This search looks for a mean nearest-neighbour distance of 2.6348 Å, within 0.0400 Å, among 13 crystals of space group C2/c, calculating one candidate at a time with LDA in VASP. The table lists the known mean atomic mass of each candidate.

| candidate | mean atomic mass (u) |
|---|---|
| Ni4B3 | 38.2 |
| BaS2 | 67.2 |
| Li2CuO2 | 21.9 |
| PdAs2 | 85.4 |
| Rb2Cr2O7 | 35.2 |
| CaZnSi2O6 | 25.8 |
| RhRu2 | 101.7 |
| MgSiO3 | 20.1 |
| Cr2F5 | 28.4 |
| NiAs2 | 69.5 |
| PtAs2 | 115.0 |
| IrRu2 | 131.5 |
| W2F5 | 66.1 |

In earlier results for crystals of space group C2/c, those with a higher mean atomic mass mostly have a larger mean nearest-neighbour distance. The choice of candidate follows this trend.

1. The first run, on NiAs2, yields 2.2661 Å.
2. The value falls short of the target, which points to a higher mean atomic mass. PtAs2, with 115.0 u, gives 2.4100 Å.
3. Since the result lies below the target, IrRu2 comes next, with a higher mean atomic mass of 131.5 u. Its value is 2.6345 Å.

With this result, the crystal sought is found after three runs.